**Finding the right biaxial strain in the (111) plane for a target minimum optical phonon frequency of BeO (zinc blende)**

We want to find the biaxial strain in the (111) plane at which BeO (zinc blende) has a minimum optical phonon frequency of 674.0 cm⁻¹, to within 3.0 cm⁻¹. The calculations use PBE in VASP. In this set of calculations, runs are possible at -1.6, -0.8, +0.8 and +1.6 % and nowhere in between.

The first run, at -1.6 %, gives 702.5 cm⁻¹. We started at the edge of the range and landed too high. From here the search can only go one way, so we try +0.8 %. This gives 672.0 cm⁻¹. That meets the target: at +0.8 %, the value is 672.0 cm⁻¹, after two runs in total. An interpolation between the runs puts the exact 674.0 cm⁻¹ at about +0.643 %.